The task is to pick, from 11 crystals that contain zinc, one with an elastic constant C44 of 41.88 GPa, allowing 2.00 GPa either way. The elastic constant C44 of each candidate is calculated with SevenNet-0 in SevenNet, one at a time.

The following table gives, for each candidate, the formation energy found in earlier calculations.

```json
[
  {"candidate": "Mg3ZnS4", "structure": "Pm-3m", "formation energy (eV/atom)": -1.185},
  {"candidate": "Zn3CdSeS3", "structure": "R3m", "formation energy (eV/atom)": -0.732},
  {"candidate": "MgZnGe2O6", "structure": "R3", "formation energy (eV/atom)": -1.880},
  {"candidate": "Zr6ZnCu", "structure": "Pm-3", "formation energy (eV/atom)": -0.055},
  {"candidate": "ZnCdO2", "structure": "R3m", "formation energy (eV/atom)": -1.206},
  {"candidate": "Li2Zn3Te4", "structure": "P-43m", "formation energy (eV/atom)": -0.661},
  {"candidate": "ZnSn2Te3", "structure": "P-3m1", "formation energy (eV/atom)": -0.283},
  {"candidate": "Zn4AlInO7", "structure": "P6_3/mmc", "formation energy (eV/atom)": -1.796},
  {"candidate": "Mg2ZnCdO4", "structure": "R-3m", "formation energy (eV/atom)": -1.928},
  {"candidate": "ScZn2Al3O8", "structure": "R-3m", "formation energy (eV/atom)": -2.700},
  {"candidate": "Zn3Al", "structure": "P6_3/mmc", "formation energy (eV/atom)": 0.017}
]
```

A useful guide here comes from earlier results for crystals that contain zinc. In these, a higher formation energy is mostly found together with a lower elastic constant C44, and we chose candidates accordingly. First we calculate Zr6ZnCu, which gives 12.57 GPa. Since we are below the target, we look for a lower formation energy. For ZnCdO2 it is -1.206 eV/atom, and the result is 20.03 GPa. We need to bring the value up, so the next crystal should have a lower formation energy. We pick Mg2ZnCdO4 (-1.928 eV/atom) and get 48.17 GPa. A linear estimate from the last two results points to a formation energy of roughly -1.767 eV/atom. Among the crystals not yet calculated, Zn4AlInO7 is nearest at -1.796 eV/atom, and we obtain 42.08 GPa. We can stop here, since Zn4AlInO7, at 42.08 GPa, is close enough to 41.88 GPa. The search took four runs.